We sought the share of Nb replaced by Ta at which NbC (rock salt) had a lattice parameter a of 4.4396 Å, within 0.0004 Å, and answered the question with PBEsol in Quantum ESPRESSO. Only the settings 0, 25, 50, 75 and 100 % were open to calculation.

Starting at 0 %, the calculation gave 4.4479 Å. The first run used the extreme setting at one end of the available range, and its value was already too high. Only settings on one side of it could therefore bring the value down, and the next run used 25 %, which gave 4.4457 Å. A linear estimate from the last two runs placed the target near 94 %. The run was made at the nearest available setting, 100 %, and gave 4.4398 Å. With this value inside the tolerance, the search was complete after three runs.

All calculations mentioned in this section appear below, listed in the sequence in which they were run.

```
share replaced (%)   a (Å)
0                   4.4479
25                  4.4457
100                 4.4398
```